## Screening of crystals that contain zinc for a target bulk modulus

We searched 10 crystals that contain zinc for a crystal whose bulk modulus equals 196 GPa to within 4 GPa, calculating one candidate at a time with r2SCAN in the unnamed code.

The table below gives the formation energy for each candidate, as obtained in previous calculations.

| candidate | structure | formation energy (eV/atom) |
|---|---|---|
| NaScZn4As4 | P2/m | -0.608 |
| ZnSnPF | P4/mmm | -0.698 |
| Zn3Au | Cu3Au type | -0.122 |
| ZnCdO2 | P3m1 | -1.352 |
| ZnBeTeSe | P3m1 | -0.669 |
| ZnO | wurtzite | -1.633 |
| ZnBe3Te2S2 | R3m | -0.714 |
| LiZnGe | P6_3mc | -0.205 |
| ZnGeSb2 | I-42d | -0.052 |
| ZnGeO3 | R-3 | -1.755 |

The choice was guided by earlier results for crystals that contain zinc, in which a higher formation energy mostly went with a lower bulk modulus.

Starting with ZnO, we obtained 150 GPa.

Since the value fell short of the target, the next candidate had a lower formation energy. This was ZnGeO3 (-1.755 eV/atom), which gave 195 GPa.

This value agreed with the target of 196 GPa within the tolerance, and the crystal was taken as the one sought.